**Al5GaAs6 (C2/m) and its formation energy: a scan of share of As replaced by P**

Runs with PBE in VASP 6.6.1 are used to determine the share of As replaced by P at which Al5GaAs6 (C2/m) has a formation energy of -0.204 eV/atom, within 0.003 eV/atom. The settings open to calculation are limited to 0, 16.7, 66.7, 83.3 and 100 %.

At 66.7 %, the first calculation gives -0.261 eV/atom. This lies below the target. To establish the direction, a second run is carried out at 0 %, which gives -0.194 eV/atom. A straight line through the last two runs reaches the target at about 10 %. The nearest available setting is 16.7 %, which gives -0.211 eV/atom. The search stops here with no setting inside the tolerance. Between the neighbouring settings 0 % and 16.7 % the result passes -0.204 eV/atom, and a straight line through the two results reaches it at roughly 10 %. The closest actual result is that of 16.7 %, -0.211 eV/atom.